We search 16 crystals of space group Imm2 for a density of 3.86 g/cm³, within 0.20 g/cm³. Each candidate is calculated in turn with PBE in the unnamed code.

We already know the mean atomic mass of every candidate. The values are listed here.

| candidate | mean atomic mass (u) |
|---|---|
| Al2InAs3 | 65.59 |
| WCl2F4 | 47.25 |
| MgF2 | 20.77 |
| GaAs | 72.32 |
| Si5Ge | 35.51 |
| B | 10.81 |
| KI | 83.00 |
| PN | 22.49 |
| GdO | 86.62 |
| BeCd2S3 | 55.00 |
| Si2SnB3 | 34.55 |
| PbSe | 143.09 |
| NiO | 37.35 |
| Al3BSb2 | 55.88 |
| Be3Te2S | 52.38 |
| Cd3SeS2 | 80.05 |

Earlier work on crystals of space group Imm2 shows a trend. A higher mean atomic mass mostly comes with a higher density. The next candidate is chosen with this in mind.

WCl2F4 is calculated first. It gives 2.62 g/cm³. This is too low. So a crystal with a higher mean atomic mass is next: GaAs, with a mean atomic mass of 72.32 u. It gives 6.20 g/cm³. By a straight line through the last two results, the target needs a mean atomic mass of about 55.93 u. We pick Al3BSb2, whose mean atomic mass of 55.88 u is closest. It gives 4.06 g/cm³. This crystal meets the target of 3.86 g/cm³. No more candidates need testing.